The question is at which biaxial strain in the (001) plane the density of LiMnO2 (P-1) reaches 4.36 g/cm³, within 0.01 g/cm³. Calculations with MACE-MPA-0+D3(BJ) in MACE answer it. Runs are available only at -4.5, -3, -1.5 and 0 %.

A first run is made at 0 %. The result is 4.08 g/cm³.

The result so far is too low. Since stretching a crystal usually lowers its density, the next setting is −3 %. It gives 4.27 g/cm³.

A linear estimate from the last two runs puts the target near −4.4 %. The closest available setting is −4.5 %, which gives 4.36 g/cm³.

The result is close enough to the target. The search took three runs.

All runs described above are collected in the following table. They appear in the order of calculation.

| strain (%) | density (g/cm³) |
|---|---|
| 0 | 4.08 |
| −3 | 4.27 |
| −4.5 | 4.36 |